**A survey of crystals that contain gallium for a prescribed band gap**

Among 14 crystals that contain gallium, a crystal is sought with a band gap of 1.982 eV, within a tolerance of 0.200 eV. The band gap of each candidate is calculated in turn with HSE06@PBE, using GPAW. Prior to these calculations, all structures were relaxed with PBEsol.

The table below gives the mean atomic mass of every candidate, which is known in advance.

```
candidate	structure	mean atomic mass (u)
Ga4AsP3	P-4m2	55.8
Ga2In2As3P	Pm	78.1
Al3Ga3Sb2As2P2	Pc	62.1
AlGa5Sb6	R3	92.2
BaCaGa4O8	Imm2	41.7
GaNO4	I-4	24.6
Al2Ga3InN6	P31m	38.5
GaIn3P4	R3m	67.3
Sr6GaAs5	P6_3/mcm	80.8
GaN	R-3m	41.9
Al2GaBN4	P3m1	23.8
Al2GaP3	I-4m2	36.1
LuAlGa2S6	R3	53.4
Al2GaInSbAsP2	Pm	62.1
```

Previous results for crystals that contain gallium indicate that the band gap is mostly smaller where the mean atomic mass is higher. This relation informs the selection.

The first candidate is Al2GaP3, for which the band gap comes out as 2.271 eV. To lower the result, the search moves to a higher mean atomic mass, selecting Al2Ga3InN6 (38.5 u). The value obtained is 3.350 eV. For Al2Ga3InN6, the value departs from the target rather than approaching it. This shows that the mean atomic mass is not all that matters, and further candidates are considered. Since the value exceeds the target, the next candidate should have a higher mean atomic mass. The choice falls on Ga4AsP3 (55.8 u), which gives 2.047 eV. The result matches the target of 1.982 eV, so this crystal is the one sought.